At which biaxial strain in the (0001) plane does the effective hole mass of Ga4Se3S (P3m1) come to 0.308 mₑ, within 0.005 mₑ? We answered this with PBE+D3(BJ) calculations in GPAW. Only -2, -1, 0, +1 and +2 % are available as settings for the runs.

We started at 0 %. This gives 0.256 mₑ. This is too low. To find the direction, we made a second run at +1 %, which gives 0.229 mₑ. From a straight line through the last two results, the target lies at about -1.9 %. At -2 %, the closest setting, the value is 0.305 mₑ. This lies within the tolerance, which ends the search after three runs.